Using GPAW with PBEsol, we search for the biaxial strain in the (100) plane that brings the minimum direct gap of Ta2O5 (Pmmn) to 2.629 eV within 0.020 eV. Runs can be carried out only at -1.5, 0, +1.5 and +3 %, with no intermediate settings.

We start at 0 % and obtain 2.727 eV. The value is too high. To learn which way to move, a second run at +1.5 % is made, giving 2.990 eV. The last step went the wrong way, so -1.5 %, on the other side, is next. It gives 2.628 eV. This value falls inside the tolerance, which concludes the search.